### Finding the biaxial strain in the plane normal to [001] at which LiCl (rock salt) reaches a wanted pressure

We look for the biaxial strain in the plane normal to [001] at which LiCl (rock salt) has a pressure of 0.27 GPa (to within 0.09 GPa), using PBEsol in the unnamed code. Runs can be performed at -2, -0.5, +1 and +1.5 %, but not at any intermediate setting.

We start at −2 %, which gives 1.08 GPa. So far the value is too high. We know that stretching a crystal lowers the pressure in it, so the search continues with −0.5 % and obtains 0.24 GPa. This matches the target of 0.27 GPa within the tolerance, so the search ends. An interpolation between runs places exactly 0.27 GPa near −0.554 %.